**Finding the biaxial strain in the (001) plane at which HgH4C3NCl2 (P-1) reaches a given volume per atom**

The aim was to find the biaxial strain in the (001) plane at which the volume per atom of HgH4C3NCl2 (P-1) reached 14.27 Å³, within 0.03 Å³. Calculations with r2SCAN+D3(BJ) in the unnamed plane-wave code were used to answer this. Runs were possible only at the following settings: 0, +1, +2 and +3 %.

A first calculation was made at 0 %. The result was 13.74 Å³. The current value was too low, and stretching a crystal usually gives it more volume. Accordingly, +1 % was chosen as the next setting. Its run gave 13.93 Å³. A straight line through the last two runs reached the target at about +2.8 %. The nearest setting available was +3 %, which gave 14.28 Å³. This was within the tolerance of the target, and the search ended after three runs.

The runs are tabulated below in the order in which they were performed.

| strain (%) | volume per atom (Å³) |
|---|---|
| 0 | 13.74 |
| 1 | 13.93 |
| 3 | 14.28 |